A change in volume per atom of −0.44 %, within 0.10 %, is sought among 12 indium-doped crystals, calculating the candidates one by one with PBEsol in VASP. The distance to the site's neighbours of each candidate, known from earlier calculations, is listed below.

\begin{tabular}{lrrr}
\hline
candidate & crystal structure & defect & mean distance to neighbours (Å) \\
\hline
CdPb3Se4 & R-3m & In-doped, cell of 32 atoms & 2.937 \\
SrSnO3 & R-3 & In-doped, cell of 30 atoms & 2.173 \\
ZrO2 & Pca2\_1 & In-doped, cell of 24 atoms & 2.232 \\
LaAl3Au & I4mm & In-doped, cell of 25 atoms & 2.724 \\
SrCd2As2 & P-3m1 & In-doped, cell of 30 atoms & 2.739 \\
MgZnSn2O6 & R3 & In-doped, cell of 40 atoms & 2.181 \\
WSiC2 & P3m1 & In-doped, cell of 32 atoms & 2.224 \\
Lu2CdS4 & spinel & In-doped, cell of 28 atoms & 2.633 \\
BaTiO3 & R3m & In-doped, cell of 35 atoms & 2.142 \\
VSiC2 & R3m & In-doped, cell of 28 atoms & 2.194 \\
Ag3Au3Sn2 & P-6m2 & In-doped, cell of 24 atoms & 2.944 \\
CuCrO2 & C2/m & In-doped, cell of 32 atoms & 2.143 \\
\hline
\end{tabular}

Since earlier results for indium-doped crystals mostly pair a larger distance to the site's neighbours with a smaller change in volume per atom, the search is steered accordingly. The search starts with In-doped CuCrO2, which gives 3.98 %. Since the result is too high, In-doped Ag3Au3Sn2 is taken next, with its larger distance to the site's neighbours of 2.944 Å. It gives −0.44 %. This crystal matches the target, and the search ends here.